We run VASP with PBE at several values of the biaxial strain in the (100) plane until the volume per atom of Al7Cu3Ir2Ru2 (P4mm) lies within 0.040 Å³ of 13.676 Å³. The setup permits runs at -2.4, -1.2, 0, +1.2 and +2.4 %. No intermediate or further settings enter the calculation.

We begin with a run at 0 %. It gives 13.510 Å³. So far the value is too low. We know that stretching a crystal usually gives it more volume. The next run therefore uses +2.4 % and returns 13.915 Å³. Drawing a straight line through the last two results, we expect the target at about +1.0 %. The run at +1.2 %, the nearest setting, yields 13.703 Å³. With 13.703 Å³ at +1.2 %, we reach the target of 13.676 Å³. We stop after three runs.